# A worked search: the mean nearest-neighbour distance of crystals of space group Pbcn

In this example we had 8 crystals of space group Pbcn and wanted to find one with a mean nearest-neighbour distance of 2.118 Å, within 0.005 Å. We calculated the mean nearest-neighbour distance with PBE in SIESTA, one candidate at a time.

The table below lists the mean atomic mass of each candidate, which was already known before the search.

| candidate | mean atomic mass (u) |
|---|---|
| W2C | 126.56 |
| ZrO2 | 41.07 |
| TiO2 | 26.62 |
| NbVO4 | 34.64 |
| Mo2C | 67.97 |
| NbO2 | 41.63 |
| HfO2 | 70.16 |
| SnO2 | 50.24 |

From earlier results we knew that, for crystals of space group Pbcn, the mean nearest-neighbour distance mostly rose with the mean atomic mass. So when we needed a larger mean nearest-neighbour distance, we looked at candidates with a higher mean atomic mass.

Our first calculation was for HfO2, which gave 2.047 Å.

Since the value was too low, the next candidate needed a higher mean atomic mass. We took W2C (126.56 u), which gave 2.118 Å.

This crystal met the target of 2.118 Å within the tolerance, so we stopped.